The question here is at which share of As replaced by N the density of BAs (zinc blende) reaches 4.02 g/cm³, to within 0.20 g/cm³. We answer it with PBEsol calculations in Quantum ESPRESSO 7.5. The calculations can only be run at the following settings: 0, 25, 50, 75 and 100 %.

At 50 %, the starting point, the calculation yields 4.85 g/cm³. This is too high, and a single run does not tell us which way to go. So we make a second run, at 75 %, which gives 4.32 g/cm³. The last two runs define a straight line, and it meets the target at about 89 %. Since 100 % is the nearest setting we can use, we run there and find 3.51 g/cm³. We were not able to reach the target within the tolerance. It lies between the results for 75 % and 100 %, two neighbouring settings, and no setting exists between them. The best we can report is 75 %, with 4.32 g/cm³. A linear estimate places the target of 4.02 g/cm³ at about 84 %.